The aim was to find, among 11 crystals of space group P3m1 that contain carbon, one whose elastic constant C13 is 66.3 GPa to within 4.0 GPa, calculating candidates one after another with SevenNet-l3i5 in SevenNet.

Earlier calculations give the formation energy of each candidate, listed below.

| candidate | formation energy (eV/atom) |
|---|---|
| NbWSi3C5 | 0.021 |
| SrZn2CO | -0.472 |
| Ta2VCN2 | -0.761 |
| Ti2NbCN2 | -1.307 |
| MoGeSnC | 0.712 |
| TiSi2GeSn2C2 | 0.497 |
| ZrWC | -0.341 |
| NbMoSi3C5 | 0.012 |
| Hf3Al2W3C4 | -0.320 |
| VGaC2 | 0.385 |
| NbCrSi3C5 | -0.004 |

The choice is guided by earlier results for crystals of space group P3m1 that contain carbon, in which a higher formation energy mostly came with a lower elastic constant C13. A first calculation for Ta2VCN2 yields an elastic constant C13 of 157.4 GPa. The value is above the target, and the next candidate therefore has a higher formation energy. For TiSi2GeSn2C2, with 0.497 eV/atom, the result is 65.1 GPa. With this the target of 66.3 GPa is met within the tolerance, and this crystal is the answer.